### Picking a crystal by its density of states near the Fermi level: a look at crystals that contain cobalt

Which of 14 crystals that contain cobalt has a density of states near the Fermi level of 1.063 states/eV per atom, within 0.030 states/eV per atom? To find out, we calculate the density of states near the Fermi level with LDA in CP2K 2026.2, one candidate at a time. For the geometry, an earlier relaxation with PBE was used.

Here is the known mean atomic mass for each candidate:

```
candidate          mean atomic mass (u)
Co2B (I4/mcm)                      42.9
AlFe2Co3 (P4/mmm)                  52.6
MnFe2Co (C2/m)                     56.4
ZnFeCo2 (P4/mmm)                   59.8
Co2NiSiGe (P-6m2)                  55.5
YCoCuP2 (I-4m2)                    54.7
Co4Cu3Ag (I4/mmm)                  66.8
Co2NiSi6 (I4/mmm)                  38.3
Fe3Co (Fm-3m)                      56.6
TiMnCo2 (Heusler)                  55.2
Al2CoNi (P4/mmm)                   42.9
CoNiSi4 (R-3m)                     38.3
FeCoMo4B4 (P4/m)                   54.2
CoNiB2 (P4/mmm)                    34.8
```

Earlier results for crystals that contain cobalt offer a useful guide: those with a higher mean atomic mass mostly have a higher density of states near the Fermi level as well.

1. Our first calculation, for CoNiB2, gives 0.514 states/eV per atom.
2. That falls short of the target, which points to a higher mean atomic mass. The choice is AlFe2Co3, with a mean atomic mass of 52.6 u, and it comes out at 0.387 states/eV per atom.
3. With AlFe2Co3, the value moved away from the target rather than toward it. The mean atomic mass is a guide, not the whole answer, so we carry on. Since the value falls short, we look for a higher mean atomic mass and choose Co4Cu3Ag, with 66.8 u. Its result is 1.061 states/eV per atom.

This crystal fits the target of 1.063 states/eV per atom, and the search ends here.